Which of 13 crystals that contain fluorine has a density of 3.95 g/cm³, within 0.08 g/cm³? Calculations with PBE in VASP answer this, one candidate at a time. The candidates are listed below together with their mean atomic mass, which is known already.

```
candidate    structure  mean atomic mass (u)
Cs2IF             R-3m                   103
Cs2GaAgF6        Fm-3m                    56
LiMnF3            R-3c                    24
MgCuF4            Cmmm                    27
Ag2ClF            R-3m                    68
Ca3MgF8           Cmmm                    25
BaMgCl2F2           Cm                    45
Cs2SiF6          Fm-3m                    45
CaMgF4          Cmc2_1                    23
InHF2           P4/mmm                    38
K2CrTlF6         Fm-3m                    45
CdF2            rutile                    50
Sr2Fe2S2OF2     I4/mmm                    45
```

For crystals that contain fluorine, earlier results suggest a simple guide: a higher mean atomic mass usually comes with a higher density. The choice of candidates follows this rule.

We begin with Cs2GaAgF6, for which the calculation gives 5.13 g/cm³. Being too high, this points towards a lower mean atomic mass. The candidate MgCuF4, with a mean atomic mass of 27 u, gives 3.92 g/cm³. The value lies within the tolerance, so this is the crystal the search was meant to find.